**The strain along [0001] under uniaxial stress at which NaLiBrCl (R3m) reaches a target minimum direct gap**

Which strain along [0001] under uniaxial stress gives NaLiBrCl (R3m) a minimum direct gap of 7.13 eV, within 0.01 eV? We address this with G0W0@PBE calculations in VASP. We used structures relaxed previously with PBE. Calculations are available only at -2.25, -1.5, -0.75 and 0 %.

We start at 0 %. This gives 7.00 eV. A value that is too low results from the first, extreme setting. Only the settings on one side stay in play. -1.5 % follows and gives 7.09 eV. Fitting a straight line to the last two points gives roughly -2.17 %. The nearest setting we can use is -2.25 %. It returns 7.13 eV. It matches 7.13 eV within the tolerance. The search ends after three runs.